We asked at which biaxial strain in the (001) plane the volume per atom of RbMnF3 (cubic perovskite) reaches 16.2 Å³, to within 0.1 Å³, and answered this with CHGNet 0.3.0+D3(BJ) calculations in the chgnet package. Runs could be performed only at 0, +0.8, +1.6 and +2.4 %.

The first run, at +0.8 %, gives 15.8 Å³.

At this point the value is too low. It is known that stretching a crystal usually gives it more volume. Following this, we chose +2.4 %, which gives 16.1 Å³.

The value at +2.4 %, 16.1 Å³, is within the tolerance of the target, so the search stops here after two runs.